GaAlAs2 (P-4m2): setting density by biaxial strain in the (001) plane

At which biaxial strain in the (001) plane does GaAlAs2 (P-4m2) reach a density of 4.33 g/cm³, within 0.01 g/cm³? Runs with PBE in CP2K 2026.2 answer this. Only -1.6, -0.8, 0, +0.8 and +1.6 % are open for calculation.

At 0 % the result is 4.29 g/cm³. As stretching a crystal usually lowers its density, a value that is too low calls for a step toward -1.6 %. That run gives 4.37 g/cm³. The last two runs put the target at about -0.80 % on a straight line. The closest setting, -0.8 %, gives 4.33 g/cm³. Close enough to the target of 4.33 g/cm³. Search finished.